The aim is to find, among 11 crystals of space group I4/mmm that contain bismuth, one with a maximum zone-centre phonon frequency without LO shift of 130.63 cm⁻¹, within 20.00 cm⁻¹. We calculate the maximum zone-centre phonon frequency without LO shift for one candidate at a time with MACE-MPA-0 in MACE 0.3.16. The bulk modulus of every candidate is already known from earlier calculations:

| candidate | bulk modulus (GPa) |
|---|---|
| Ba3Bi2O6 | 67 |
| RbLaBi | 19 |
| K5Sr2Bi3 | 14 |
| Bi2SeO2 | 88 |
| NaLaBi | 24 |
| Mg4Bi2O | 42 |
| NaYBi | 35 |
| AgPt2BiO4 | 154 |
| BaLaBi | 26 |
| BaMnBiP | 32 |
| YMnBi2 | 57 |

Among crystals of space group I4/mmm that contain bismuth, a higher bulk modulus has mostly gone with a higher maximum zone-centre phonon frequency without LO shift in earlier results, and the search uses that as a guide.

First up is Ba3Bi2O6. Its maximum zone-centre phonon frequency without LO shift comes out at 538.38 cm⁻¹. The result is above the target, so the next candidate should have a lower bulk modulus. K5Sr2Bi3, with 14 GPa, comes out at 118.64 cm⁻¹. This crystal is the one we were after, and the search ends.